**Searching crystals of space group R3m for a chosen maximum zone-centre phonon frequency without LO shift**

The task is to find, among 9 crystals of space group R3m, a crystal whose maximum zone-centre phonon frequency without LO shift is 350.1 cm⁻¹, to within 10.0 cm⁻¹. Each candidate is calculated in turn with LDA in CP2K.

Each candidate's bulk modulus has been calculated before, and the values are summarised below.

```
candidate   bulk modulus (GPa)
GeSnBi2Te5               36.95
SiGe9                    75.67
Cd2TeS                   52.11
AlSbPN                   85.98
ScGeBiTe4                43.64
ZnSiGe2Te2               44.22
BiSbTe3                  41.84
In2AsP                   64.07
GeSn2C                   78.21
```

Since earlier results for crystals of space group R3m show that a higher bulk modulus mostly goes with a higher maximum zone-centre phonon frequency without LO shift, we can use the bulk modulus to guide the choice.

The first candidate is ScGeBiTe4, with a maximum zone-centre phonon frequency without LO shift of 235.8 cm⁻¹. That is too low, so the next candidate should have a higher bulk modulus: Cd2TeS, at 52.11 GPa. It gives 266.2 cm⁻¹. A straight line through the last two results puts the target at a bulk modulus of about 75.49 GPa. Of the remaining candidates, SiGe9 comes nearest, with 75.67 GPa, and gives 399.3 cm⁻¹. Joining the last two results with a straight line points to a bulk modulus near 66.96 GPa. The closest remaining candidate is In2AsP, at 64.07 GPa, which yields 311.2 cm⁻¹. After four runs, it is worth taking stock. The rule behind the search, together with the values computed so far, places the wanted bulk modulus between 64.07 GPa and 75.67 GPa. None of the candidates left to try has a value in that interval, so the search stops at this point. Of the crystals computed, In2AsP came closest, at 311.2 cm⁻¹.